At which thickness of a film with (100) faces does the band gap of ZnAg2SiSe4 (I-4) come to 1.6 eV? The tolerance is 0.1 eV. Runs are done with PBE in VASP. The available settings are 6, 9, 12 and 15 Å. No others can be run.

First setting 12 Å. The value comes out as 1.2 eV. Below target. With one point the trend is unknown, so 9 Å is tried next. Result: 1.3 eV. Right direction, too short a step. Next: 6 Å. Result: 1.6 eV. This is close enough. The search is complete after three runs.